The aim is to find, among 12 crystals of three elements, one with a minimum direct gap of 2.48 eV, to within 0.10 eV. Candidates are calculated one after another with WC, using SIESTA. Structural relaxation was done first, with r2SCAN, and the calculations here were run on the resulting structures.

We already have the mean atomic mass for all candidates, as listed here.

```
candidate         mean atomic mass (u)
CaTiO3 (Cmcm)                    27.19
GaAlAs2 (R3m)                    61.64
LaSc3S6 (Imm2)                   46.61
Y2Ti2O7 (Fd-3m)                  35.05
AlAsO4 (I-4)                     27.65
Ge2TeS (Cm)                      76.23
ScGaN2 (C2/m)                    35.67
Li2TiO3 (C2/c)                   18.29
SrMg2As2 (P-3m1)                 57.21
B3SbAs2 (Imm2)                   50.67
LiTaO3 (R3c)                     47.18
Sc5InN6 (P2/m)                   35.30
```

Earlier results for crystals of three elements show that those with a higher mean atomic mass mostly have a smaller minimum direct gap. This guides the choice of the next candidate.

The first candidate is CaTiO3, with a minimum direct gap of 2.11 eV.

That is below the target, so the next candidate has a lower mean atomic mass: Li2TiO3, at 18.29 u. It gives 2.46 eV.

This crystal is the one that was looked for, so the search stops here.